**Locating a target maximum atomic spin moment among crystals of two elements**

A maximum atomic spin moment of 3.78 μB, within 0.08 μB, is sought among 9 crystals of two elements, calculating the candidates one by one with r2SCAN in VASP.

The following table gives, for each candidate, the volume per atom obtained in earlier calculations.

\begin{tabular}{lr}
\hline
candidate & volume per atom (Å³) \\
\hline
Cr2O3 (R-3c) & 9.682 \\
VBe12 (I4/mmm) & 8.297 \\
Fe3Ni (Fm-3m) & 11.574 \\
CrF2 (P2\_1/c) & 12.956 \\
CoF3 (ReO3 type) & 13.647 \\
MnS (rock salt) & 17.800 \\
Ta7Fe6 (R-3m) & 14.843 \\
Mn3Sn (Fm-3m) & 16.257 \\
Co2Sn (P6\_3/mmc) & 13.755 \\
\hline
\end{tabular}

Earlier results for crystals of two elements show that those with a larger volume per atom mostly have a larger maximum atomic spin moment. The choice of candidate follows this rule. Starting with CoF3, the result is 3.28 μB. This result is too low, so a crystal with a larger volume per atom is taken next: Co2Sn, with a volume per atom of 13.755 Å³. It gives 1.72 μB. The rule of thumb fails for Co2Sn, whose result moved away from the target, so more than the volume per atom is at work. The search goes on. Since the result is too low, MnS is taken next, with its larger volume per atom of 17.800 Å³. It gives 4.50 μB. The last two results, joined by a straight line, point to a volume per atom of about 16.752 Å³. Of the remaining crystals, Mn3Sn, with 16.257 Å³, is closest and gives 3.83 μB. This crystal matches the target, and the search ends here.